## Share of Mg replaced by Hg as a control on the mean nearest-neighbour distance of MgZnO2 (P-4m2)

At which share of Mg replaced by Hg would the mean nearest-neighbour distance of MgZnO2 (P-4m2) come to 1.991 Å, within 0.004 Å? We answered this with PBEsol runs in VASP. Runs were possible only at 0, 33.3, 66.7 and 100 %.

At 0 %, the first result was 1.971 Å. With the first run at one end of the range and its value too low, the remaining settings all lay on one side. We ran 66.7 % next and obtained 2.022 Å.

A linear estimate from the last two runs put the target near 26 %, so we ran at 33.3 %, the closest setting available. It gave 1.991 Å. The value was within the tolerance, which ended the search.